For MgZn2O3 (I4/mmm), the strain along [001] under uniaxial stress is varied until the minimum direct gap comes within 0.004 eV of 2.800 eV, with each setting calculated in Quantum ESPRESSO 7.5 at the PBEsol level. Only the settings -2.25, -1.5, -0.75 and 0 % are available for runs.

At 0 %, a value of 2.721 eV is obtained in the first run. Because the first run was placed at the end of the available range and its value was too low, the search is restricted to the settings on one side. The next run uses -1.5 %, and 2.775 eV is obtained.

A straight line through the last two runs reaches the target at about -2.19 %. The nearest available setting, -2.25 %, is used next and gives 2.801 eV. This result is accepted as within the tolerance, and the search is concluded.

For reference, all runs are tabulated below in order of execution.

\begin{tabular}{lr}
\hline
strain (\%) & minimum direct gap (eV) \\
\hline
0 & 2.721 \\
-1.5 & 2.775 \\
-2.25 & 2.801 \\
\hline
\end{tabular}